Here we ask which of 9 sheets that contain boron comes within 0.1 eV of an electron affinity of 5.0 eV. Calculations with LDA in GPAW 26.7.0 are run for one candidate after another. For each candidate, the mean nearest-neighbour distance is already known from earlier calculations. The values are collected in the following table.

```
candidate          form  mean nearest-neighbour distance (Å)
BSb        single layer                                2.115
BN             2 layers                                1.437
AlB3N4     single layer                                1.487
BP             5 layers                                1.837
B3P2N      single layer                                1.581
Al3BN4     single layer                                1.609
AlBN2      single layer                                1.525
B2PN       single layer                                1.548
BAs            2 layers                                1.930
```

Earlier results for sheets that contain boron show that those with a larger mean nearest-neighbour distance mostly have a larger electron affinity as well. We use this to guide the choice among the candidates. We begin with BP, which gives 4.8 eV. The result is below the target. We therefore move to a larger mean nearest-neighbour distance and try BAs (1.930 Å), which gives 5.0 eV. With that, this crystal meets the target of 5.0 eV, and no further candidates need checking.